## Finding the strain along [1-100] under uniaxial stress at which SiC (R3m) reaches a target volume per atom

At what strain along [1-100] under uniaxial stress is the volume per atom of SiC (R3m) 10.08 Å³, to within 0.01 Å³? We find out with LDA calculations in VASP 6.6.1. Runs are possible only at -3, -2, -1 and 0 %.

We start at 0 % and get 10.22 Å³. With the value too high, the search turns to −1 %, because stretching a crystal usually gives it more volume. The run gives 10.14 Å³. The linear estimate from the last two runs is about −1.8 %. We run at −2 %, the closest available setting, and get 10.08 Å³. That is within the tolerance. The search ends after three runs.

This table collects the runs described above and keeps their original order.

| strain (%) | volume per atom (Å³) |
|---|---|
| 0 | 10.22 |
| −1 | 10.14 |
| −2 | 10.08 |